You wanted to know at which biaxial strain in the (100) plane NbPd3 (I4/mmm) has a density of 11.293 g/cm³, to within 0.020 g/cm³. I ran PBEsol in GPAW at several settings to find out. The setup allows runs at -2.4, -1.2, 0, +1.2 and +2.4 %, but not at any other setting.

The run at +1.2 % came first, with 11.329 g/cm³.

With the current value too high, and given that stretching a crystal usually lowers its density, the sensible next step was +2.4 %. It produced 11.234 g/cm³. Neither of the adjacent settings +1.2 % and +2.4 % gets within the tolerance, although 11.293 g/cm³ lies between what they give. The best of them is +1.2 %, with 11.329 g/cm³. By linear interpolation the target would be reached at about +1.7 %, which is not one of the available settings.